# Finding a crystal with a chosen density among crystals that contain scandium

I look for a density of 4.138 g/cm³, within 0.100 g/cm³, among 10 crystals that contain scandium. Each candidate is calculated separately with PBE in VASP. The table gives the known mean atomic mass of every candidate.

```
candidate   structure  mean atomic mass (u)
Sc5Ga2N7         C2/m                  33.0
ScAl2InN4          P1                  33.7
ScAlGa4As6         Cm                  66.7
ScAl3B2N6        P3m1                  19.3
MgScAg2       Heusler                  71.3
La3ScO6            R3                  55.8
LaScCo2Te2      P-4m2                  92.8
Sc5Al2N7         R-3m                  26.9
ScTiBi2O6          R3                  60.7
YSc3Al2N6          Pm                  30.1
```

Among crystals that contain scandium, a higher mean atomic mass has mostly gone with a higher density in earlier results. This guides my choice.

I start with ScAl2InN4. Its density comes out at 4.408 g/cm³. The result is above the target, so the next pick has a lower mean atomic mass. That is YSc3Al2N6, with 30.1 u, and it gives 4.259 g/cm³. That is above the target. Next is Sc5Al2N7, with a lower mean atomic mass of 26.9 u. Result: 4.193 g/cm³. So this is the one, and I stop here.